Which of the point defects in crystals that contain hafnium has the wanted defect formation energy

Among 12 point defects in crystals that contain hafnium, we looked for one with a defect formation energy of 16.60 eV, allowing 0.20 eV, and evaluated the candidates one by one with PET-OMat-S in UPET 0.3.1. Earlier calculations provide the outward shift of the neighbours for the candidates, as summarised in the table.

```
candidate	crystal structure	defect	mean outward shift of neighbours (Å)
Hf3Te2Se2S2	–	Te vacancy, sheet, cell of 26 atoms	0.29
ZrHf3C2N2	I4/mmm	Zr vacancy, cell of 31 atoms	0.08
HfPbO3	Pbam	Pb vacancy (8-fold site), cell of 39 atoms	0.14
HfTi3N4	P4/mmm	N vacancy (next to 1 Hf and 5 Ti), cell of 31 atoms	0.08
HfFeGe	P-62m	Ge vacancy (next to 6 Fe and 3 Hf), cell of 26 atoms	-0.13
Zr2HfGeS8	P-42m	Zr vacancy, cell of 23 atoms	0.09
HfTiNb2N4	Pmm2	Ti vacancy, cell of 31 atoms	0.09
Hf2CoCu	P4/mmm	Cu vacancy, cell of 31 atoms	-0.06
Hf3Sn3N8	R-3m	N vacancy (next to 3 Hf and 1 Sn), cell of 27 atoms	0.00
Hf2Ti2P3	R3	Hf vacancy (next to 6 P and 3 Ti), cell of 27 atoms	-0.04
HfTa4C5	Immm	Ta vacancy (site 2 of 2), cell of 29 atoms	0.05
ZrHfO4	P-42_1m	Zr vacancy, cell of 23 atoms	0.35
```

For point defects in crystals that contain hafnium, earlier results show a higher defect formation energy mostly where the outward shift of the neighbours is larger, so this trend guides the search. The first candidate is the Hf vacancy in Hf2Ti2P3, whose defect formation energy comes out as 1.90 eV. This is too low, so we turned to a crystal with a larger outward shift of the neighbours: the Zr vacancy in ZrHfO4, whose outward shift of the neighbours is 0.35 Å, gives 16.60 eV. The target, 16.60 eV, is thus matched within the tolerance, and the search ends with this crystal after two runs.